Among 13 crystals that contain zinc, we look for one whose formation energy comes to −0.7476 eV/atom, allowing 0.0600 eV/atom. The formation energy is obtained with PET-MAD-S 1.6+D3(BJ) in UPET, candidate by candidate. Values of the volume per atom, known from earlier calculations, are available for all candidates and are gathered below.

| candidate | volume per atom (Å³) |
|---|---|
| MgZnHgS3 (P3m1) | 22.3 |
| ZnAlGaS4 (I-4) | 20.5 |
| Zn3HgSe2S2 (Pmm2) | 22.3 |
| Sr2ZnS3 (Pnma) | 23.2 |
| Ba7SrZn4S12 (Pm) | 25.9 |
| ZnCd3Te2S2 (Cmm2) | 27.8 |
| Zr2Zn4SiGeN8 (P1) | 12.0 |
| ZnCd2Te3 (Cc) | 32.2 |
| Zn2BeHg3Se6 (Cm) | 24.6 |
| ZnSnSe2 (R3m) | 27.3 |
| MgZnAsI (P3m1) | 28.5 |
| MgZnHg2S4 (P3m1) | 23.1 |
| Zn4Hg4Te5S3 (P3m1) | 27.8 |

Among crystals that contain zinc, a larger volume per atom has mostly gone together with a higher formation energy in earlier results, and the search makes use of this. The first candidate is Zr2Zn4SiGeN8, whose formation energy comes out at −0.9034 eV/atom. With the last value too low, ZnAlGaS4 is taken next, as its volume per atom (20.5 Å³) is larger. The calculation yields −1.1287 eV/atom. Against expectation, the calculation for ZnAlGaS4 leads away from the target. Since the volume per atom does not account for everything, more candidates have to be tried. Since the value falls short of the target, the search moves to Zn2BeHg3Se6, whose volume per atom of 24.6 Å³ is larger. Its result is −0.5004 eV/atom. The linear estimate from the last two results is a volume per atom of about 23.0 Å³. Closest to this among those left is MgZnHg2S4 at 23.1 Å³, giving −0.8016 eV/atom. With this result inside the tolerance, the search among the crystals stops here.